I want to find the biaxial strain in the (0001) plane at which In2SbP (R-3m) has a volume per atom of 24.240 Å³, within 0.030 Å³. For this I use PBEsol in GPAW. For this question I work with the settings 0, +1, +2 and +3 % only, because those are the ones at which a run can be done.

At 0 % I obtain 23.631 Å³. The value so far is too low. Since stretching a crystal usually gives it more volume, I move to +1 %, which gives 23.850 Å³.

From a straight line through the two latest points I estimate about +2.8 %. So I run at +3 %, the nearest setting available, and find 24.251 Å³. The result lies within the tolerance of the target, so I am done after three runs.